Tuning the volume per atom of AlAgSe2 (I-42d) through the share of Se replaced by S

The aim is to find the share of Se replaced by S at which AlAgSe2 (I-42d) has a volume per atom of 22.6 Å³, to within 0.2 Å³. The runs use MS2 in VASP. Only a fixed set of settings can be run here: 0, 50, 75 and 100 %.

At 75 %, the result is 21.8 Å³. The value is below the target. To see which way the setting acts, we try 0 % and get 24.3 Å³. A straight line through the last two runs reaches the target at about 51 %. The nearest available setting is 50 %, which gives 22.6 Å³. That matches 22.6 Å³ within the tolerance, so no more runs are needed.

Below is a summary of the runs, in the sequence they were carried out.

```
share replaced (%)  volume per atom (Å³)
75                                  21.8
0                                   24.3
50                                  22.6
```